From 11 films with (10-10) faces, find one with an ionisation energy of 6.645 eV, to within 0.090 eV. Candidates are calculated singly with PBE0@PBE in GPAW. The crystal structures were relaxed beforehand with another method, PBEsol. Known band gaps of the candidates, from earlier calculations, are listed below.

| candidate | crystal structure | film | band gap (eV) |
|---|---|---|---|
| GaN(10-10) | wurtzite | 11.0 Å | 3.5 |
| Ga2SbAs(10-10) | – | 8 Å, As at the surface | 1.9 |
| AlP(10-10) | wurtzite | 6.7 Å | 3.2 |
| BeO(10-10) | wurtzite | 9.3 Å | 8.0 |
| AlGa2N3(10-10) | – | 8 Å, Al at the surface | 3.7 |
| GaP(10-10) | – | 10 Å, P at the surface | 2.8 |
| GaAs(10-10) | wurtzite | 13.8 Å | 2.1 |
| InN(10-10) | – | 12 Å, In at the surface | 1.2 |
| AlSb(10-10) | wurtzite | 3.8 Å | 3.2 |
| Cd4TeSe3(10-10) | – | 15 Å, Te at the surface | 2.0 |
| Ca2PbF6(10-10) | P-3m1 | 10.3 Å | 6.8 |

Among films with (10-10) faces, a larger band gap has mostly gone with a higher ionisation energy in earlier results, so the search uses this as a guide. The search begins with GaP(10-10), which gives 6.001 eV. Too low. Next is AlGa2N3(10-10), chosen for its larger band gap of 3.7 eV, and it gives 6.709 eV. The search therefore ends here, after two runs, with the crystal that reaches 6.645 eV.